## Finding the strain along [111] under uniaxial stress that gives AlAs (zinc blende) a chosen band gap

We want the band gap of AlAs (zinc blende) to come to 1.159 eV, within 0.010 eV, and ask which strain along [111] under uniaxial stress achieves this. The answer comes from PBEsol calculations in GPAW. We can carry out runs at -3, -2, -1 and 0 % and at no other settings.

We begin at 0 % and obtain 1.340 eV. Starting at an end of the range gave a value that was too high. That leaves a single direction to search in, and the next choice is -1 %. It yields 1.258 eV. A linear estimate from the last two runs puts the target near -2.2 %. The nearest setting we can use is -2 %, and it gives 1.165 eV. This result lies within the tolerance, which completes the search.